## A search among crystals that contain tellurium for a chosen band gap

Among 15 crystals that contain tellurium, I wanted to find one with a band gap of 2.43 eV, allowing 0.10 eV. Rather than calculating all of them, I computed the band gap with r2SCAN in GPAW for one candidate after another. The atomic positions and cell shapes are those obtained by an earlier relaxation with PBEsol. The following table shows the mean atomic mass for each candidate, known in advance.

| candidate | mean atomic mass (u) |
|---|---|
| TiTe (NiAs type) | 87.73 |
| ZnTeO4 (F-43m) | 42.83 |
| ZnGa2Te4 (I-4) | 102.18 |
| CaY2Te2Se2 (P2/m) | 90.15 |
| Cu3TeSe (Pm) | 79.44 |
| Zn2CdTeS2 (P3m1) | 72.48 |
| Nb4AlTe8 (F-43m) | 109.19 |
| KPTeH2O3 (Cm) | 30.96 |
| Hg2SnTeSe2 (Imm2) | 134.24 |
| Cu3SbTe4 (Fmm2) | 102.85 |
| Cd4TeSeS2 (P3m1) | 90.04 |
| LiScTe2 (R-3m) | 76.77 |
| Mg3TeSeS (Imm2) | 51.92 |
| Zn4TeSe2S (Pm) | 72.39 |
| CdHgTeSe (R3m) | 129.89 |

Earlier results for crystals that contain tellurium show that those with a higher mean atomic mass mostly have a smaller band gap. I use this to guide the choice of the next candidate.

The search starts with Hg2SnTeSe2. Its band gap is 0.00 eV. Since the value falls short of the target, the next candidate should have a lower mean atomic mass. I chose Zn4TeSe2S (72.39 u) and obtained 1.28 eV. Too low. The next choice is therefore ZnTeO4, with a lower mean atomic mass of 42.83 u. Its result is 2.42 eV. That matches the target of 2.43 eV, and the search among the crystals is complete.